# Tuning the minimum direct gap of Si2CO6 (C2) by pressure

This section asks which pressure gives Si2CO6 (C2) a minimum direct gap of 6.59 eV, within 0.03 eV, and answers it with PBEsol calculations in VASP. Calculations can be done at 0, 2.5, 5 and 10 GPa and at no other setting.

The first run, at 0 GPa, gives 6.29 eV.
A value that is too low at the outermost setting leaves a single direction open. The search therefore continues with 2.5 GPa and obtains 6.43 eV.
By a linear estimate from the last two runs, the target lies at about 5.4 GPa. The next run is at 5 GPa, the nearest available setting, and gives 6.57 eV.
The result lies close enough to 6.59 eV, so the search stops after three runs.